## A target band gap among crystals that contain tantalum

One candidate at a time, the band gap of 10 crystals that contain tantalum is calculated with PBE in Quantum ESPRESSO 7.5 until one comes to 4.0 eV within 0.2 eV. The crystal structures had been relaxed beforehand with LDA. Known values of mean atomic mass for all candidates are as follows.

```
candidate  structure  mean atomic mass (u)
ScTaO4          P2/c                 48.32
HfTiTaN3        P3m1                 74.89
Ta2O5           Cmmm                 63.13
TaNbO5        Pmn2_1                 50.55
TaWMo           Fmm2                153.58
Ti2TaAl3      P4/mmm                 59.60
Sc2TaNbO8        P-1                 40.98
Li2TaSbO6         R3                 41.26
Sr2TaBiO6     P4/mmm                 66.12
TaVSi4          C222                 57.37
```

Earlier results for crystals that contain tantalum show that those with a higher mean atomic mass mostly have a smaller band gap, which guides the choice.

The first candidate is Ti2TaAl3, with a band gap of 0.0 eV. Too low, so the search moves to a lower mean atomic mass and takes Sc2TaNbO8, with 40.98 u. The result is 3.9 eV. This crystal is the one sought, and the search ends.